### Which of the crystals of two elements meets the maximum atomic spin moment requirement

Out of 13 crystals of two elements, one with a maximum atomic spin moment of 0.9 μB is wanted, within 0.1 μB. The maximum atomic spin moment of each candidate is calculated separately, with AM05 in VASP. All calculations used structures that had been relaxed beforehand with PBEsol. Earlier calculations give the density of states near the Fermi level of each candidate, as listed below.

| candidate | structure | DOS within 0.2 eV of the Fermi level (states/eV per atom) |
|---|---|---|
| Ni7Au | Fm-3m | 1.7 |
| Co3Pt2 | P-3m1 | 1.0 |
| CoCu | CsCl type | 0.9 |
| HfV | WC type | 1.4 |
| FeCo | Pmm2 | 1.0 |
| V3Al | Pm-3n | 1.8 |
| Mn3Ge | Cu3Au type | 1.1 |
| Co3Ir | Pmm2 | 1.2 |
| FeCo | Cmmm | 1.0 |
| CoNi | CsCl type | 1.8 |
| Fe3Ni | Cu3Au type | 1.4 |
| Mn2Te3 | R-3c | 0.8 |
| CoCu | Amm2 | 1.0 |

Earlier results for crystals of two elements show that those with a higher density of states near the Fermi level mostly have a smaller maximum atomic spin moment. This guides the choice of candidates.

Starting with FeCo (Cmmm), the calculated maximum atomic spin moment is 2.6 μB. This is too high, so the next candidate has a higher density of states near the Fermi level: V3Al, whose density of states near the Fermi level is 1.8 states/eV per atom. It gives 0.2 μB. A linear estimate from the last two results places the target near a density of states near the Fermi level of 1.6 states/eV per atom. The closest remaining candidate is Ni7Au (1.7 states/eV per atom), which gives 0.7 μB. The result is below the target. We therefore move to a crystal with a lower density of states near the Fermi level, namely HfV (1.4 states/eV per atom), which gives 0.9 μB. This is the crystal the search was looking for.